**Finding the thickness of a film with (110) faces that gives Al4CoPtRu2 (P4/mmm) a chosen surface energy**

At which thickness of a film with (110) faces does the surface energy of Al4CoPtRu2 (P4/mmm) reach 2.342 J/m², within 0.003 J/m²? This section answers the question with PBEsol calculations in SIESTA. The set of allowed settings is limited to 4.2, 6.3, 8.4 and 10.5 Å.

The search begins with a run at 4.2 Å, which gives 2.502 J/m².

The first run was made at an extreme setting, and the result was above the target. This leaves settings on one side only. We therefore try 6.3 Å next and obtain 2.362 J/m².

That step was in the right direction, but short of the target. A run further on, at 10.5 Å, gives 2.340 J/m².

With this result close enough to 2.342 J/m², the search ends after three runs.